Pressure required for a target lattice parameter c in ScAl3O6 (P-3m1)

At which pressure does the lattice parameter c of ScAl3O6 (P-3m1) come to 11.754 Å, to within 0.010 Å? Calculations with rigid-ion Morse in LAMMPS 22 Jul 2025 are used to find out. Runs are limited to 0, 4, 8 and 12 GPa.

At 12 GPa, the calculated value is 11.549 Å. Given that the present value is too low and that pressure usually shortens the lattice parameters, the appropriate next setting is 8 GPa. It gives 11.611 Å. A straight line through the last two points meets the target at about -1.2 GPa, so the next run is at 0 GPa, the nearest available setting. It gives 11.755 Å. The result is within the tolerance, so no further runs are needed. Total: three runs.

All runs are summarised below in the order of execution.

| pressure (GPa) | c (Å) |
|---|---|
| 12 | 11.549 |
| 8 | 11.611 |
| 0 | 11.755 |